The biaxial strain in the (110) plane at which the density of V2GaO4 (spinel) reaches 5.867 g/cm³, within 0.009 g/cm³, is sought by calculations with LDA in VASP 6.6.1. Calculations are available for -2, -1, 0, +1 and +2 % only.

Starting at 0 %, a value of 5.777 g/cm³ is obtained.
So far the value is too low. -1 % is tried next, since stretching a crystal usually lowers its density. It gives 5.820 g/cm³.
The target is estimated at about -2.1 % by a straight line through the last two points. A run at -2 %, the nearest available setting, gives 5.865 g/cm³.
With this, the tolerance is satisfied. In total, three runs were made.